We look for the biaxial strain in the (010) plane that brings the mean nearest-neighbour distance of NiPtSiGe (P4mm) to 2.4862 Å within 0.0020 Å, using PBE in VASP 6.6.1. The set of possible settings consists of 0, +1.5, +3 and +4.5 % and nothing in between.

We start at 0 % and obtain 2.4617 Å. The current result is too low. We use the fact that stretching a crystal usually moves its atoms apart and choose +3 % as the next setting. This run gives 2.4984 Å. A straight line through the last two runs reaches the target at about +2.0 %. The nearest available setting, +1.5 %, gives 2.4871 Å. The result meets the target 2.4862 Å within the tolerance, and we stop here after three runs.